To find the share of Ti replaced by Cr at which the maximum lasting d-shell moment of TiN (rock salt) comes to 2.70 μB, give or take 0.03 μB, I did a series of PBEsol+DMFT runs in w2dynamics. Before these calculations, the structures had been relaxed with r2SCAN. The DMFT results are for the paramagnetic state at 600 K. I have 0, 25, 50, 75 and 100 % to choose from when setting up runs, and nothing in between.

I began with 0 % and got 0.10 μB. The next run uses 25 % and gives 2.30 μB. I chose it because the first run, made at the extreme setting, gave a result that was too low, so only settings on one side were left. Still short of the target in the same direction. At 50 % the result is 2.47 μB. The linear estimate from the last two points is about 84 %. I ran the closest available setting, 75 %, and got 2.71 μB. That is close enough to 2.70 μB, so I ended the search here.